At which strain along [1-100] under uniaxial stress does the density of ReMoSe2S2 (P-6m2) come to 7.772 g/cm³, within 0.004 g/cm³? Calculations with PBE+D3(BJ) in the unnamed plane-wave code answer this. Only the settings -1, -0.5, 0, +0.5 and +1 % are available for this search.

At 0 %, the first calculation gives 7.752 g/cm³.

The value so far is too low. Since stretching a crystal usually lowers its density, the search moves to -1 %, which gives 7.797 g/cm³.

A linear estimate from the last two runs puts the target near -0.44 %. The run at -0.5 %, the closest setting available, gives 7.774 g/cm³.

The value falls within the tolerance of the target, which ends the search.